The goal is to find, among 11 crystals of space group P-3m1 that contain molybdenum, one with a longitudinal speed of sound of 5.6 km/s ± 0.1 km/s. Each candidate is calculated with PBEsol in the unnamed plane-wave code.

Known values of volume per atom from earlier calculations are collected here for all candidates.

```
candidate   volume per atom (Å³)
TaMo2                       16.0
TiMo3N4                      9.7
Nb3Mo3C2N4                  10.5
Ti3Mo3C2O4                  10.1
TaMo2C2N                    10.4
NbMo2                       16.0
Ta2MoC3                     10.7
VMo3N4                       9.5
CrMo3N4                      9.4
ZrMoN2                      10.8
Ti3Mo3C2N4                  10.0
```

Among crystals of space group P-3m1 that contain molybdenum, a larger volume per atom has mostly gone with a lower longitudinal speed of sound in earlier results. The search uses this to pick candidates.

First, Nb3Mo3C2N4 is calculated, giving a longitudinal speed of sound of 8.5 km/s. The result is above the target. We move to a larger volume per atom and try TaMo2 (16.0 Å³), which gives 5.6 km/s. With this result, the sought crystal is found and the search is complete.